Candidates among crystals that contain barium for a specified minimum direct gap

I search 9 crystals that contain barium for a minimum direct gap of 0.540 eV ± 0.090 eV, calculating one candidate after another with PBE+D3(BJ) in SIESTA 5.4.2.

Earlier calculations give the volume per atom of each candidate:

| candidate | volume per atom (Å³) |
|---|---|
| Ba3ZnP2S (P4/mmm) | 32.61 |
| Ba2LaSbO6 (C2/m) | 16.50 |
| BaAgTeF (P4/nmm) | 24.47 |
| BaAuTeF (P4/nmm) | 23.87 |
| Ba2AgSb (Heusler) | 34.95 |
| BaLiTeF (P4/nmm) | 24.17 |
| BaLiP (P-62m) | 25.03 |
| Ba2NaLiBi2 (P-62m) | 34.28 |
| BaLi4N2 (I4_1/amd) | 14.67 |

For crystals that contain barium, earlier results show volume per atom and minimum direct gap mostly moving in opposite directions: a larger volume per atom usually means a smaller minimum direct gap. I pick candidates accordingly.

Starting with Ba2LaSbO6, I obtain 3.342 eV.

That is too high, so I turn to a crystal with a larger volume per atom: Ba2AgSb, at 34.95 Å³. It gives 0.575 eV.

This is the crystal I was looking for, so the search ends here.